Suppose we want the band gap of BeCdSeS (P3m1) to be 0.88 eV, within 0.03 eV. At which biaxial strain in the (0001) plane does this happen? We find out through calculations with PBEsol, run in GPAW. Only -3.6, -2.4, -1.2 and 0 % are available as settings for the runs, and any answer must be chosen from among them.

The first run is made at 0 % and gives a value of 1.03 eV.
Since the first run sat at the edge of the available settings and its value was too high, all remaining candidates lie on one side. Of these, -1.2 % comes next, and it gives 0.89 eV.
This is close enough to 0.88 eV to count as a match, so no further runs are needed. In total we made two runs.